## Which of the crystals of four elements had the wanted shear modulus

The goal was to find, among 10 crystals of four elements, a crystal with a shear modulus of 24.0 GPa, give or take 2.0 GPa. Candidates were calculated one by one with MACE-MPA-0 in MACE. For each candidate, the volume per atom was known from previous calculations. These values are collected in the following table.

```json
[
  {"candidate": "AlIn3Sb2P2", "structure": "Cmm2", "volume per atom (Å³)": 29.348},
  {"candidate": "Ba2Li2Mg2O5", "structure": "P-3m1", "volume per atom (Å³)": 13.355},
  {"candidate": "Al2Ga4As5P", "structure": "P1", "volume per atom (Å³)": 23.185},
  {"candidate": "TiCdNiCu", "structure": "P4mm", "volume per atom (Å³)": 15.066},
  {"candidate": "TiNb2VO8", "structure": "Pmmm", "volume per atom (Å³)": 11.596},
  {"candidate": "GaIn2Cu3O6", "structure": "P-3m1", "volume per atom (Å³)": 13.404},
  {"candidate": "SrVNiAs2", "structure": "I-4m2", "volume per atom (Å³)": 19.967},
  {"candidate": "Cr4InAuSe8", "structure": "F-43m", "volume per atom (Å³)": 22.611},
  {"candidate": "Ti2NiIrSi2", "structure": "Pmn2_1", "volume per atom (Å³)": 14.054},
  {"candidate": "SmGa2FeNi", "structure": "I-4m2", "volume per atom (Å³)": 17.345}
]
```

For crystals of four elements, earlier results suggested that a larger volume per atom usually meant a lower shear modulus, so the search followed that lead. First came TiNb2VO8, and its shear modulus turned out to be 70.5 GPa. Since the value was above the target, Al2Ga4As5P was tried next, with a larger volume per atom of 23.185 Å³. The result was 35.2 GPa. That was too high, so the next candidate had a larger volume per atom: AlIn3Sb2P2, with 29.348 Å³. It gave 22.4 GPa. This was the crystal in question, since its value lay within the tolerance of the target.